We search 8 crystals of three elements for an elastic constant C11 of 337.5 GPa, within 10.0 GPa, calculating one candidate at a time with PET-OMat-S in UPET. The table below collects the mean nearest-neighbour distance of each candidate, as earlier calculations give it.

| candidate | structure | mean nearest-neighbour distance (Å) |
|---|---|---|
| LaMgTl | P-62m | 3.15 |
| Ir4Si3Ge | R3 | 2.48 |
| TaRuN | P4/nmm | 2.15 |
| MnCo6O8 | Fm-3m | 2.05 |
| Co3Ni4Ge4 | P3m1 | 2.37 |
| Ga2SiSe | I-42d | 2.46 |
| TaNb4N5 | I4/mmm | 2.19 |
| Hg8Se3S5 | P3m1 | 2.62 |

Earlier results for crystals of three elements show that those with a larger mean nearest-neighbour distance mostly have a lower elastic constant C11. We use that to pick which candidate to try.

1. Our first calculation, for TaRuN, gives an elastic constant C11 of 493.2 GPa.
2. That is too high, so we pick a crystal with a larger mean nearest-neighbour distance: Ir4Si3Ge, at 2.48 Å, which gives 333.9 GPa.

So this is the crystal we are looking for, and we stop after two runs.